Search among crystals of four elements for a target effective hole mass

We search 10 crystals of four elements for an effective hole mass of 0.48 mₑ within 0.02 mₑ. The effective hole mass of each candidate is calculated separately with HSE06 in VASP.

The table below gives the band gap of each candidate. All values come from earlier calculations.

```
candidate    structure  band gap (eV)
GaCd2AuS4        I-42m          1.445
ScTaSn2O6        Fm-3m          2.767
GaCd2CuS4        I-42m          1.923
Ca2Mg4Se3S3       P2/c          3.403
In2Ag2TeSe3         C2          0.960
Mg2GaAgS4        I-42m          3.296
LiAlCd2Te4       I-42m          2.385
ZnHgSeS           P3m1          1.227
ZnSiSbAs            C2          1.065
MgZn2CdS4        I-42m          3.192
```

Earlier results are available for crystals of four elements. They show that the effective hole mass mostly rises with the band gap, so a larger band gap points to a larger effective hole mass. This guides the selection. The first candidate is ScTaSn2O6, with an effective hole mass of 0.40 mₑ. The result is below the target. A larger band gap is chosen next: MgZn2CdS4, with 3.192 eV, which gives 0.48 mₑ. This crystal is the one that was sought. Its value matches the target of 0.48 mₑ within the tolerance.